Tuning the volume per atom of GeSeS (P3m1) by changing the share of Ge replaced by Sn

The task: find the share of Ge replaced by Sn at which GeSeS (P3m1) has a volume per atom of 21.94 Å³, give or take 0.20 Å³. Calculations with PBE+D3(BJ), run in the unnamed code, will answer it. You cannot pick any value you like here. Runs are possible at 0, 33.3, 66.7 and 100 %, and at no other settings.

Starting at 100 %, the result is 24.03 Å³.

The first run already used a setting at the end of the range, and its value came out too high. That leaves only the settings on one side of it, so the next run uses 66.7 %. It gives 23.11 Å³.

Next, we draw a straight line through the last two points. It meets the target near 24 %, so we run at 33.3 %, the closest setting, and get 22.02 Å³.

This result is close enough to the target of 21.94 Å³, and the search stops here after three runs.